This search concerns NbVO4 (I4_1md): which biaxial strain in the (001) plane brings its strain normal to the plane to −0.809 %, within 0.200 %? Each run is a calculation with PBEsol in VASP 6.6.1. Calculations are possible at -2, -1, +1 and +2 % and at no other settings.

The initial run at −2 % gives a value of 1.805 %. As a crystal that is stretched in a plane usually gets thinner across it, and the present result is too high, the setting +1 % lies on the appropriate side. Its run gives −0.787 %. This agrees with the target of −0.809 % within the tolerance. The search stops.